# Progress report: searching films that contain tellurium for a chosen electron affinity

Which of the 9 films that contain tellurium reaches an electron affinity of 3.1 eV, within 0.1 eV? We answer this by calculating candidates one at a time with PBEsol+D3(BJ) in VASP. Before these calculations, the structures had already been relaxed with PBEsol. For each candidate, the band gap is known from previous calculations, as listed below.

| candidate | crystal structure | film | band gap (eV) |
|---|---|---|---|
| Na2Li2TeSe(11-20) | R3m | 11.8 Å | 2.24 |
| Bi2TeO2(101) | – | 8 Å, Bi at the surface | 0.95 |
| LiTeH(110) | Pmc2_1 | 11.2 Å | 2.22 |
| HgCdTe2(11-20) | P3m1 | 9.2 Å | 1.17 |
| Sb4Te3Se3(010) | C2/m | 8.3 Å | 0.84 |
| CaTe(001) | rock salt | 12.6 Å | 1.58 |
| Zn2TeS(11-20) | P3m1 | 6.1 Å | 2.10 |
| LaBiTeO2(101) | – | 8 Å, La at the surface | 1.20 |
| K4TeSe(11-20) | R-3m | 11.1 Å | 1.82 |

For films that contain tellurium, previous results suggest that the band gap and the electron affinity tend to move in opposite directions: a larger band gap mostly means a smaller electron affinity. The search makes use of this.

The search begins with Sb4Te3Se3(010), with an electron affinity of 4.1 eV. Since the value is too high, we picked CaTe(001), which has a larger band gap of 1.58 eV. The result is 3.1 eV. This is within the tolerance, so this crystal is the one sought.